**Picking out one of the crystals of space group Pm by its effective electron mass**

The task: find, among 16 crystals of space group Pm, a crystal whose effective electron mass is 0.287 mₑ, within 0.010 mₑ. Each candidate gets its own GLLB-SC calculation in GPAW 26.7.0. The structures come from an earlier relaxation with PBEsol. Previous calculations supply the minimum direct gap for all candidates, which the table shows.

```
candidate,minimum direct gap (eV)
GeSn5N8,1.41
Cd3HgSeS3,1.31
Zn3CdSeS3,2.89
Si3Ge3N8,5.26
SiGe5N8,4.16
Al2GaInSe6,1.97
YAl2Ga4InN8,2.70
ZrZnAl2N4,4.18
Al3InN4,3.62
Si7SnC8,2.84
Hf2GeN4,2.79
Pb4SeS3,0.83
Ga3AlN4,3.92
Si8GeSnC10,2.12
Cd4SeS3,2.07
TaNbSb2O10,4.04
```

The choice follows a trend seen in earlier results for crystals of space group Pm. Those with a larger minimum direct gap mostly have a larger effective electron mass. We begin the search with Cd4SeS3 and obtain 0.154 mₑ. The value is too low. Next comes Al3InN4, whose minimum direct gap of 3.62 eV is larger, and it gives 0.278 mₑ. So this is the crystal we want. The search takes two runs in total.